So, for HfWN2 (P-6m2): which strain along [1-100] under uniaxial stress brings its volume per atom to 10.750 Å³, to within 0.010 Å³? We'll work it out with PBEsol, using VASP. Keep in mind that the choices are -3, -1.5, 0, +1.5 and +3 %. We can't do a run at any other setting.

Our first run is at 0 %, and it comes out at 10.813 Å³. The value so far is too high, and we know that stretching a crystal usually gives it more volume. That points us to -1.5 %, which gives 10.753 Å³. This is close enough to 10.750 Å³, within the tolerance, so the search is done after two runs.